Using LAK in VASP, we seek the strain along [010] under uniaxial stress for which the band gap of MgHf2O5 (Cmcm) comes to 5.55 eV, allowing a tolerance of 0.01 eV. Before these calculations, the structures had been relaxed with r2SCAN. Runs were possible at -2.4, -1.6, -0.8 and 0 % and at no other settings, which limits the question to these points.

The search opens with a run at 0 %, which gives 5.49 eV. With the first run at a limit of the range and its value too low, the search could move in one direction only. It turned next to -0.8 %, and the result was 5.55 eV. The value is therefore acceptable, and the search concludes after two runs in total.